# Locating the strain along [11-20] under uniaxial stress at which Pt2SnSe3S3 (P3m1) attains a given band gap

We seek the strain along [11-20] under uniaxial stress at which the band gap of Pt2SnSe3S3 (P3m1) equals 0.886 eV to within 0.007 eV. The calculations use GLLB-SC as implemented in GPAW. The crystal structures had been relaxed with r2SCAN+D3(BJ) before these calculations. Runs are limited to -0.75, 0, +0.75 and +1.5 %, and no intermediate settings are available.

Starting at 0 %, we obtain 0.871 eV.
The value falls short of the target. Since one run alone does not indicate the direction, we try -0.75 % next and obtain 0.888 eV.
The result is within the tolerance of the target value, so no further runs are needed.
Interpolated between the calculated points, 0.886 eV is reached at about -0.662 %.